The goal is the strain along [001] under uniaxial stress at which ScGeSbTe4 (I-4m2) has a mean nearest-neighbour distance of 2.946 Å, to within 0.002 Å. Runs use PBE in VASP. The calculations can be run at -0.75, 0, +0.75 and +1.5 % and at no other settings.

The search begins at +0.75 %, with a result of 2.974 Å.

The current result is too high, and stretching a crystal usually moves its atoms apart. The search therefore moves to -0.75 % and obtains 2.947 Å.

The result lies within the tolerance, and the search ends after two runs.